The question here is which of 13 silicon-doped crystals has a change in volume per atom of -0.6 % to within 0.1 %. We calculate the change in volume per atom candidate by candidate with LDA, using CP2K 2026.2. Each candidate's distance to the site's neighbours is already available from earlier calculations, and we list these values here.

```
candidate   crystal structure                      defect  mean distance to neighbours (Å)
P3N5                     Imm2  Si-doped, cell of 32 atoms                           1.6892
Ga3AlAs4                 Pmm2  Si-doped, cell of 32 atoms                           2.3889
AlGa4P5                   R3m  Si-doped, cell of 30 atoms                           2.3698
ZnGeP2                  P-4m2  Si-doped, cell of 32 atoms                           2.3382
SbTe2               CdI2 type  Si-doped, cell of 27 atoms                           2.8313
GaInSbAs                 P3m1  Si-doped, cell of 36 atoms                           2.4962
AlCuSe2                  Amm2  Si-doped, cell of 36 atoms                           2.5363
In6SbAs4P                  R3  Si-doped, cell of 24 atoms                           2.5439
AlIn3As2P2               Pmm2  Si-doped, cell of 32 atoms                           2.5249
Al4Sb2AsP                 R3m  Si-doped, cell of 32 atoms                           2.4228
AgInTe2                 P-4m2  Si-doped, cell of 32 atoms                           2.5886
Ga6SbAs5                 P3m1  Si-doped, cell of 36 atoms                           2.4186
Al3BAs2P2                P3m1  Si-doped, cell of 32 atoms                           2.2520
```

In earlier results for silicon-doped crystals, candidates with a larger distance to the site's neighbours mostly had a smaller change in volume per atom, so we let the distance to the site's neighbours steer the search. We begin with Si-doped Ga3AlAs4, whose change in volume per atom comes out at 0.3 %. Being above the target, this calls for a candidate with a larger distance to the site's neighbours. Si-doped In6SbAs4P, at 2.5439 Å, gives -0.6 %. This meets the target of -0.6 % within the tolerance, so the search ends with this crystal.